Solution sheet: strain along [110] under uniaxial stress and the band gap of ZrHfTi2O8 (P422)

The target is a band gap of 3.334 eV for ZrHfTi2O8 (P422), within 0.005 eV. The setting to vary is the strain along [110] under uniaxial stress. Each run uses SCAN in VASP 6.6.1. The structures come from an earlier relaxation with r2SCAN. Runs are possible only at -4.5, -3, -1.5 and 0 %.

At -4.5 %, the first run gives 3.280 eV.

The first value was too low, and it came from an end setting. Only one direction is open. The next run uses -1.5 % and gives 3.369 eV.

Draw a straight line through the last two results. It meets the target near -2.7 %. So the next run is at -3 %, which gives 3.331 eV.

That is close enough. The search took three runs.